Aim: among 10 crystals of three elements, find one with a mean nearest-neighbour distance of 2.788 Å, within 0.030 Å. Candidates are calculated one by one with LAK in VASP 6.6.1. Candidates with their known mean atomic mass:

<table>
<tr><th>candidate</th><th>mean atomic mass (u)</th></tr>
<tr><td>ZrTiN2 (P4/mmm)</td><td>41.78</td></tr>
<tr><td>NbRuMo2 (F-43m)</td><td>96.47</td></tr>
<tr><td>HfSnO4 (R-3m)</td><td>60.20</td></tr>
<tr><td>Mg3ZnO4 (Pm-3m)</td><td>25.29</td></tr>
<tr><td>TaNbSb2 (Imm2)</td><td>129.34</td></tr>
<tr><td>TaVO4 (P2_1/c)</td><td>49.31</td></tr>
<tr><td>TiMo3N4 (P-3m1)</td><td>48.97</td></tr>
<tr><td>SrHfSe3 (cubic perovskite)</td><td>100.60</td></tr>
<tr><td>LaClO (P4/nmm)</td><td>63.45</td></tr>
<tr><td>Ba3SeO2 (P-3m1)</td><td>87.16</td></tr>
</table>

For crystals of three elements, mean atomic mass and mean nearest-neighbour distance have mostly risen together in earlier results: a higher mean atomic mass, a larger mean nearest-neighbour distance. Candidates are picked accordingly. For SrHfSe3, calculated first, the result is 2.834 Å. A lower mean atomic mass should lower the result. Candidate NbRuMo2 (96.47 u) gives 2.775 Å. The target was 2.788 Å, and this crystal meets it. Search stopped after two runs.